Goal: among 11 crystals that contain tungsten, find one with a formation energy of -2.413 eV/atom (tolerance 0.100 eV/atom). Each candidate is calculated separately in the unnamed plane-wave code at the PBEsol level. Listed here: volume per atom for every candidate, taken from earlier calculations.

```
candidate         volume per atom (Å³)
ZrHf2WO8 (P-4m2)                10.608
WMoSiB (P3m1)                   12.798
CrWN2 (R-3m)                     9.319
Li2TiWO6 (P4/m)                 10.510
TiWGe (R3m)                     15.681
TiAl6W (Cmmm)                   15.060
ZrWC2 (P4/mmm)                  11.254
V3W (P4/mmm)                    13.626
TaNbW2 (P4/mmm)                 16.489
WSiGe (C2/m)                    14.129
W3MoN4 (P3m1)                   11.532
```

Guide for the choice: in earlier results for crystals that contain tungsten, volume per atom and formation energy mostly rise together.

First candidate: TiAl6W, with a formation energy of -0.298 eV/atom. To bring the value down, Li2TiWO6 is chosen (volume per atom 10.510 Å³, smaller). Result: -2.436 eV/atom. This is the crystal that was looked for, so the search stops here.